## Reaching a target band gap for ZrHfS4 (P-3m1) by adjusting the strain along [1-100] under uniaxial stress

The target is a band gap of 0.64 eV for ZrHfS4 (P-3m1). A deviation of up to 0.01 eV is acceptable. We change the strain along [1-100] under uniaxial stress and calculate with PBE+D3(BJ) in GPAW. Only the following settings can be chosen for a run: -4.5, -3, -1.5 and 0 %.

We begin at -4.5 %. The first run gives 0.42 eV.

A result that is too low at the outermost setting leaves only one direction open. The subsequent run therefore used -3 %, for which the value was 0.56 eV.

A straight line through the two latest points crosses the target at roughly -2.1 %. So we go to -1.5 %, the nearest setting. This gives 0.64 eV.

The result is close enough to the target of 0.64 eV. We can stop the search now.